**The elastic constant C44 across crystals that contain silicon and the choice of a candidate**

In this protocol the elastic constant C44 of 10 crystals that contain silicon is calculated one crystal after the other with r2SCAN in VASP until one of them reaches 97.25 GPa within 7.00 GPa.

The following table lists the formation energy of each candidate, as known from earlier calculations.

| candidate | structure | formation energy (eV/atom) |
|---|---|---|
| NbSiAs | P4/nmm | -0.65 |
| SnSiO3 | cubic perovskite | -1.88 |
| Ca6AuSiN2 | Fm-3m | -0.83 |
| SiSn3 | P-4m2 | 0.11 |
| ThSiO4 | I4_1/amd | -3.68 |
| NbCoSi | half-Heusler | -0.64 |
| GeSiO3 | cubic perovskite | -1.82 |
| SiSn | R-3m | 0.26 |
| Cu2HgSiTe4 | I-42m | -0.15 |
| SiSn | P-6m2 | 0.13 |

Earlier results for crystals that contain silicon show that those with a higher formation energy mostly have a lower elastic constant C44, and this guides the choice of the next candidate. For SiSn (P-6m2), with which the search opens, the result is 31.67 GPa. Because the last result is too low, we move to Ca6AuSiN2, whose formation energy of -0.83 eV/atom is lower. The calculation yields 38.89 GPa. To raise the value toward the target, a crystal with a lower formation energy is chosen next: SnSiO3, at -1.88 eV/atom, which gives 214.43 GPa. Since the result lies above the target, we turn to a crystal with a higher formation energy, namely GeSiO3 at -1.82 eV/atom. It gives 206.18 GPa. With the target set at 97.25 GPa, the computed values and the rule behind the search indicate that the crystal sought should have a formation energy somewhere between -1.82 eV/atom and -0.83 eV/atom. None of the untried candidates lies in that range, so the search ends after four runs. The result that came nearest was 38.89 GPa, obtained for Ca6AuSiN2.